Matching a target band gap among crystals of space group Fm-3m

This search uses r2SCAN in GPAW to calculate the band gap of 9 crystals of space group Fm-3m, one at a time, until one comes to 3.14 eV within 0.10 eV. Earlier calculations already give the formation energy of each candidate:

```json
[
  {"candidate": "Ba3WSe6", "formation energy (eV/atom)": -1.2753},
  {"candidate": "Ba3WS6", "formation energy (eV/atom)": -1.4872},
  {"candidate": "Ba7Sr", "formation energy (eV/atom)": 0.0304},
  {"candidate": "Ba3WO6", "formation energy (eV/atom)": -2.8068},
  {"candidate": "LuScAl2O6", "formation energy (eV/atom)": -3.2428},
  {"candidate": "Rb2TaNbO6", "formation energy (eV/atom)": -2.7570},
  {"candidate": "Rb2NaScF6", "formation energy (eV/atom)": -3.5871},
  {"candidate": "LiTlCl3", "formation energy (eV/atom)": -1.0813},
  {"candidate": "La2TiAlSe6", "formation energy (eV/atom)": -1.4142}
]
```

Previous results for crystals of space group Fm-3m point to a simple pattern. Where the formation energy is higher, the band gap is mostly smaller, and the search follows that.

Candidate one is LiTlCl3, and it gives 1.06 eV. The result is below the target. Moving to a lower formation energy, we try Ba3WS6 (-1.4872 eV/atom), which gives 0.28 eV. The value for Ba3WS6 drifted away from the target despite its formation energy. So formation energy is not all that matters, and the search carries on. Since the value falls short, we turn to Ba3WO6, with a lower formation energy of -2.8068 eV/atom. The result is 3.11 eV. This crystal meets the target, so the search is done.